## Search among crystals that contain oxygen for a crystal with a given refractive index

The question is which of 10 crystals that contain oxygen has a refractive index of 2.10, within 0.04. I calculate the refractive index for one candidate at a time with PBEsol in Quantum ESPRESSO.

For each candidate the minimum direct gap is available from earlier calculations and is listed here.

| candidate | structure | minimum direct gap (eV) |
|---|---|---|
| SiGeO4 | C222_1 | 4.37 |
| BaSrTi2O6 | Fm-3m | 1.82 |
| Li2CO3 | C2/c | 5.19 |
| SiO2 | Ama2 | 5.71 |
| ZrTi3O8 | C222 | 2.26 |
| Ta2O5 | Cmmm | 2.79 |
| HfSnO4 | P-4m2 | 2.03 |
| Mg4SiGeO8 | F-43m | 3.91 |
| ZrHfSi2O8 | I-4m2 | 5.16 |
| CO2 | P3_121 | 6.32 |

Among crystals that contain oxygen, a larger minimum direct gap has mostly gone with a lower refractive index in earlier results. I let this guide my choice. I begin with Li2CO3 and obtain a refractive index of 1.56. Too low. The next candidate has a smaller minimum direct gap: Ta2O5 (2.79 eV). The result is 2.33. Drawing a straight line through the last two results gives a minimum direct gap of about 3.51 eV for the target. Of those left, Mg4SiGeO8 is closest, at 3.91 eV. The result is 1.81. Search closed without a match. From the results so far and the rule that guided the search, the wanted crystal should have a minimum direct gap between 2.79 eV and 3.91 eV, but none of the untried candidates falls in that range. The closest result was that of Ta2O5, at 2.33.